Search for a target volume per atom among crystals that contain europium

Among 11 crystals that contain europium, we searched for one with a volume per atom of 20.22 Å³ to within 0.40 Å³. Each candidate was calculated in turn with PET-OMat-S as implemented in UPET.

The table below gives the known mean atomic mass for each candidate.

| candidate | structure | mean atomic mass (u) |
|---|---|---|
| EuAgAs | P6_3/mmc | 112 |
| EuSiN2 | P3m1 | 52 |
| SrEu3O4 | Pm-3m | 76 |
| Eu2CdHg | Heusler | 154 |
| LaEuVPO8 | I-4m2 | 42 |
| SrEuSi4 | I-4m2 | 59 |
| EuCoGe3 | I4mm | 86 |
| EuIrGe3 | I4mm | 112 |
| EuCuO2 | R-3m | 62 |
| EuRhGe3 | I4mm | 95 |
| EuAl2Si2 | P-3m1 | 52 |

The search is guided by a trend seen in earlier results for crystals that contain europium. In these, a higher mean atomic mass is mostly accompanied by a larger volume per atom.

EuCoGe3 was calculated first and gave a volume per atom of 18.63 Å³.

The value was too low. The next candidate, EuAgAs, has a higher mean atomic mass of 112 u, and it gave 24.13 Å³.

A linear estimate based on the last two results points to a mean atomic mass of about 94 u. The next candidate was therefore EuRhGe3, at 95 u, which gave 20.08 Å³.

The target was reached with EuRhGe3, at 20.08 Å³.